Among 11 crystals with the zinc-blende structure, we want one with a volume per atom of 28.4 Å³, give or take 0.7 Å³. The calculations use revPBE+D4 in VASP and treat one candidate per run. We already have the mean atomic mass for all candidates, as listed here.

```
candidate  mean atomic mass (u)
BP                           21
BeS                          21
HgTe                        164
ZnS                          49
SiC                          20
CuI                          95
CdSe                         96
BAs                          43
GaN                          42
HgSe                        140
GaAs                         72
```

Among crystals with the zinc-blende structure, a higher mean atomic mass has mostly gone with a larger volume per atom in earlier results, and the search uses this to choose the next candidate.

Our first calculation, for BAs, gives a volume per atom of 13.3 Å³. The target lies above this result, so the search continues with HgSe, which has a higher mean atomic mass of 140 u. It yields 29.5 Å³. That is too high, so the next candidate has a lower mean atomic mass: CdSe, with 96 u. It gives 28.6 Å³. Since this matches 28.4 Å³ within the tolerance, the search ends with this crystal.